This workflow searches for the strain along [001] under uniaxial stress that brings the transverse strain of Fe3C (Pnma) to -0.599 % (tolerance 0.060 %). Each run is a PBE calculation in VASP. The workflow supports runs at the following settings only: -2, -1, +1 and +2 %.

Starting at -1 % gives a value of 0.314 %. Because a crystal that is stretched in one direction usually shrinks across it and the current value is too high, the workflow selects +2 % as the next setting. It returns -0.595 %. This lies within the tolerance, so the search ends.